Finding the isotropic strain that gives PtS2 (CdI2 type) a chosen volume per atom

The goal is to find the isotropic strain that gives PtS2 (CdI2 type) a volume per atom of 18.6 Å³, within 0.1 Å³. Calculations with PBE+D3(BJ) in the unnamed code are used for this. We were limited to runs at -3, -2, -1.5, -1, 0, +0.5, +1.5, +2, +2.5 and +3 %.

The first run, at 0 %, gives 17.3 Å³. So far the result is too low. Since a stretched lattice has more volume per atom, the next setting should be +2 %. The run with +2 % gives 18.3 Å³.

A straight line through the last two runs reaches the target at about +2.60 %. The nearest available setting is +2.5 %. It gives 18.6 Å³. This is within the tolerance. The search is complete.

The table below lists all runs described above, in the order they were made.

```
strain (%),volume per atom (Å³)
0,17.3
2,18.3
2.5,18.6
```